**In search of the right pressure: the volume per atom of HfPbO3 (cubic perovskite)**

For HfPbO3 (cubic perovskite), I searched for the pressure that sets its volume per atom to 13.986 Å³, within 0.040 Å³, using PBE in VASP 6.6.1. Only the following settings could be computed: 0, 3, 6 and 12 GPa.

I started at 6 GPa and got 13.780 Å³.
So far the value was too low. It is well established that pressure lowers the volume per atom, so the next setting to try was 0 GPa, and it gave 14.247 Å³.
The linear estimate from the last two runs is about 3.4 GPa. The nearest setting I can use is 3 GPa, which gives 14.003 Å³.
Since this is within the tolerance, there was no need for another run.